We look for the share of Pt replaced by Co that brings the net spin moment per atom of FeNiPt2 (Pmm2) to 1.550 μB, within 0.020 μB, using PBE calculations in FLEUR MaX-R8.1. The atomic positions and cell shapes are relaxed beforehand with PBEsol. Each candidate setting must come from this list: 0, 25, 50, 75 and 100 %.

Starting at 0 %, we get 1.070 μB. No setting lies past the first one, and that first run gives a value that is too low. The search therefore turns to the remaining side and tries 25 %, which produces 1.197 μB. Fitting a straight line to the last two runs, we expect the target at about 94 %. The run at 100 %, the nearest setting, returns 1.552 μB. That is within the tolerance, so the search stops here.